**Search across barium-doped crystals for a given change in volume per atom**

Which of the 14 barium-doped crystals has a change in volume per atom of 3.3 %, to within 0.2 %? The change in volume per atom is calculated for one candidate at a time with PBEsol in VASP 6.6.1.

Earlier calculations give the following values of distance to the site's neighbours for the candidates.

```
candidate   crystal structure                                                              defect  mean distance to neighbours (Å)
NaLaScNbO6               C2/m                                          Ba-doped, cell of 40 atoms                             2.73
KLaTi2O6               P4/mmm                                          Ba-doped, cell of 40 atoms                             2.76
SrCd                CsCl type                                          Ba-doped, cell of 32 atoms                             3.50
LuYO3                    P3m1  Ba-doped, +1% biaxial strain in the (0001) plane, cell of 30 atoms                             2.52
Sr2TiNbO6                I4/m                                          Ba-doped, cell of 30 atoms                             2.83
Rb2Pt3S4                 Fmmm                                          Ba-doped, cell of 36 atoms                             3.74
Mg2C3                    Pnnm                                          Ba-doped, cell of 30 atoms                             2.69
LiTaO3                    R3c                                          Ba-doped, cell of 40 atoms                             2.44
KCl                 rock salt                                          Ba-doped, cell of 32 atoms                             3.05
K2ZrO3                   Pnma                                          Ba-doped, cell of 24 atoms                             2.72
K3SbO4                   P2/c                                          Ba-doped, cell of 32 atoms                             2.67
CsF                 rock salt                                          Ba-doped, cell of 32 atoms                             2.60
Rb2PtCl6                Fm-3m                                          Ba-doped, cell of 36 atoms                             3.35
Sr                        fcc                                          Ba-doped, cell of 27 atoms                             4.22
```

In earlier results for barium-doped crystals, crystals whose distance to the site's neighbours is larger mostly have a change in volume per atom that is smaller. This trend steers the search.

The search starts with Ba-doped Sr. Its change in volume per atom comes out at 0.2 %. Since the value is too low, Ba-doped SrCd is tried next because of its smaller distance to the site's neighbours of 3.50 Å. Its result is 0.8 %. The result lies below the target. We therefore move to a smaller distance to the site's neighbours and try Ba-doped Sr2TiNbO6 (2.83 Å), which gives 1.1 %. As the value falls short of the target, a crystal with a smaller distance to the site's neighbours is chosen next. This is Ba-doped LiTaO3, at 2.44 Å, and the result is 4.5 %. A linear estimate from the last two results suggests a distance to the site's neighbours of roughly 2.58 Å. The nearest remaining candidate is Ba-doped CsF, at 2.60 Å, which yields 1.3 %. A straight line through the last two results puts the target at a distance to the site's neighbours of about 2.50 Å. Of the remaining candidates, Ba-doped LuYO3 comes closest (2.52 Å), and it gives 3.4 %. This is the crystal the search was looking for, so it ends here.